Here the question is which of 10 crystals of space group P6_3/mmc that contain carbon reaches a density of states near the Fermi level of 0.438 states/eV per atom, give or take 0.010 states/eV per atom. The density of states near the Fermi level is computed for one candidate at a time, with LAK in VASP 6.6.1.

We already have the mean atomic mass for each crystal, as follows.

```
candidate  mean atomic mass (u)
V2PC                         36
Nb2InC                       78
VC                           31
NbC                          52
Ta2PC                       101
Ta2InC                      122
V2InC                        57
TaC                          96
Cr2AlC                       36
AlC                          19
```

Among crystals of space group P6_3/mmc that contain carbon, a higher mean atomic mass has mostly gone with a lower density of states near the Fermi level in earlier results. This guides which candidate to try next.

1. The first candidate is Cr2AlC, and its density of states near the Fermi level comes out as 0.659 states/eV per atom.
2. The result is too high. Going to a higher mean atomic mass leads us to TaC (mean atomic mass 96 u), with a result of 0.401 states/eV per atom.
3. From a straight line through the two most recent results, the target corresponds to a mean atomic mass of about 87 u. The closest remaining crystal is Nb2InC (78 u), with a result of 0.443 states/eV per atom.

With this result inside the tolerance, the search stops here, after three runs.